Calculations with VASP at the PBE level are used to find the strain along [0001] under uniaxial stress at which Ga2CS (R3m) has a transverse strain of 0.25 % ± 0.02 %. No runs are provided outside the set -2, -1, +1 and +2 %.

Run 1: +2 %, result -0.18 %.

-1 % is chosen next. The value so far is too low, and a crystal that is stretched in one direction usually shrinks across it. The run with -1 % gives 0.12 %.

A straight line through the last two runs reaches the target at about -2.3 %. The nearest available setting is -2 %, which gives 0.25 %.

The result matches 0.25 % within the tolerance. The search ends after three runs.

The runs described above are listed below in the order in which they were made.

```
strain (%)  transverse strain (%)
2                           -0.18
-1                           0.12
-2                           0.25
```